Goal: find which of 17 crystals that contain phosphorus has an estimated Vickers hardness of 5.3 GPa, within 0.1 GPa. We calculate the estimated Vickers hardness one candidate at a time with PET-OMat-S in UPET. Below, the table gives each candidate with its bulk modulus from earlier calculations.

```
candidate          bulk modulus (GPa)
B4P3N (P-43m)                   176.8
In6AsP5 (P3m1)                   55.4
Al2In4As3P3 (Cm)                 59.5
Ga3SbAsP (Cm)                    56.2
Ga2In2AsP3 (Amm2)                61.3
Al5As4P (R3m)                    70.3
Al2Ga3Sb3P2 (Cm)                 55.9
In4Sb2PN (Pmm2)                  51.9
In2AsP (Pmn2_1)                  52.6
In3AsP2 (Cc)                     54.1
AlGaIn4As3P3 (Cm)                57.3
Al2BAsP2 (I-4m2)                 92.6
Al2Ga4As3P3 (Pm)                 68.8
Al4SbAs2P (P-42m)                64.1
Al6As5P (P3m1)                   69.6
AlGa3Sb3P (R3m)                  50.6
Al5As4P (Imm2)                   70.2
```

Within crystals that contain phosphorus, earlier results show that a higher bulk modulus mostly means a higher estimated Vickers hardness. The search relies on this rule for these crystals only. In2AsP goes first, with an estimated Vickers hardness of 4.3 GPa. Below target, so a higher bulk modulus is next: AlGaIn4As3P3 (57.3 GPa) gives 4.7 GPa. That is too low, so we move to a crystal with a higher bulk modulus: Ga2In2AsP3, at 61.3 GPa. It gives 5.3 GPa. This crystal is the one the search looks for, so it stops here.